The task is to identify which of 12 crystals that contain tellurium has a formation energy of -0.47 eV/atom, within 0.02 eV/atom. The formation energy is calculated for one candidate at a time with PBE+D3(BJ) in VASP. The table below lists the mean nearest-neighbour distance of each candidate, as known from earlier calculations.

```
candidate          mean nearest-neighbour distance (Å)
BiSbTe2Se (C2/m)                                2.9964
In4Te3 (R-3m)                                   3.0676
Re4TeSe4S3 (Cm)                                 2.4533
ZrTiSn2Te8 (P2/m)                               2.8477
Hf2Sn2Te5S3 (Pm)                                2.6859
NbSnTe4 (P3m1)                                  2.8749
MoTeSe (Pmma)                                   2.5888
VSbTe4 (P-6m2)                                  2.8701
Nb2TeSe2S (P3m1)                                2.5824
ZnTe (wurtzite)                                 2.6354
MnBi2Te4 (R-3m)                                 2.9739
Pt2TeSeS2 (Pm)                                  2.4624
```

Among crystals that contain tellurium, a larger mean nearest-neighbour distance has in earlier results mostly gone with a higher formation energy. The choice of candidates is guided accordingly. Starting with ZnTe, the calculation yields a formation energy of -0.37 eV/atom. To lower the result, the next crystal has a smaller mean nearest-neighbour distance: Nb2TeSe2S, at 2.5824 Å. Its calculation gives -0.81 eV/atom. From a straight line through the previous two results, the target should lie at a mean nearest-neighbour distance of about 2.6234 Å. The nearest remaining crystal, MoTeSe at 2.5888 Å, gives -0.46 eV/atom. The search is therefore complete, with this crystal as the result after three runs.